I am looking for a crystal among 16 crystals that contain potassium whose band gap is 8.1 eV, within 0.3 eV. Each candidate is calculated in turn with HSE06@PBE in GPAW. The structures used here come from earlier relaxations with PBE. The candidates and their known mean atomic masses are:

\begin{tabular}{lrr}
\hline
candidate & structure & mean atomic mass (u) \\
\hline
RbK3F4 & Cmmm & 34.84 \\
KLiTa2O6 & R3m & 50.39 \\
K2TaNbO6 & Fm-3m & 44.80 \\
KNaTe2H2 & Pm & 53.22 \\
K2PdCl4 & P4/mmm & 46.63 \\
K2SnCl6 & P4/mnc & 45.51 \\
KNaSe & Pnma & 47.02 \\
K5LiF6 & P-3m1 & 26.37 \\
KNaGeAs2 & Ima2 & 56.91 \\
K4LiInF8 & C2/m & 30.72 \\
KGaF4 & I4/mcm & 30.80 \\
RbK3Pd6Te8 & C2 & 103.45 \\
KTlCl2 & P4/mmm & 78.59 \\
CsK3Ag2Bi2 & Pm & 110.49 \\
KLaHf2O6 & Amm2 & 63.10 \\
KZnF3 & cubic perovskite & 32.29 \\
\hline
\end{tabular}

The choice is guided by earlier results for crystals that contain potassium. In these, crystals with a higher mean atomic mass mostly have a smaller band gap.

The calculation for KNaTe2H2, the first candidate, gives 2.9 eV. That is too low, so the next candidate should have a lower mean atomic mass: K5LiF6, with 26.37 u. It gives 8.0 eV. This is the crystal that was looked for, so the search ends here.